# Crystals that contain sulfur with a given mean nearest-neighbour distance

Which of 9 crystals that contain sulfur has a mean nearest-neighbour distance of 2.420 Å, within 0.010 Å? The mean nearest-neighbour distance is calculated with MACE-MPA-0 in MACE, one candidate at a time.

Each candidate with its known mean atomic mass:

| candidate | structure | mean atomic mass (u) |
|---|---|---|
| Zn2GaAgS4 | I-42m | 54.57 |
| NaSbS2 | R-3m | 52.22 |
| CuSbS2 | R3m | 62.36 |
| CdCu2SnSe3S | Cm | 78.40 |
| Hg6TeSe3S2 | P3m1 | 136.01 |
| Zn12Te10SeS | P1 | 90.48 |
| Ni3S4 | Fd-3m | 43.47 |
| Zn2GaAgS4 | Ama2 | 54.57 |
| MgZn3TeS3 | Amm2 | 55.53 |

Among crystals that contain sulfur, a higher mean atomic mass has mostly gone with a larger mean nearest-neighbour distance in earlier results. The choice of the next candidate relies on this, within crystals that contain sulfur only. Starting with Zn2GaAgS4 (I-42m), the calculated mean nearest-neighbour distance is 2.355 Å. This is too low, so a crystal with a higher mean atomic mass is next: CuSbS2, with 62.36 u. It gives 2.382 Å. A straight line through the last two results puts the target at a mean atomic mass of about 73.32 u. CdCu2SnSe3S comes nearest among those left (78.40 u) and gives 2.419 Å. This matches the target of 2.420 Å within the tolerance, so the crystal is the one looked for.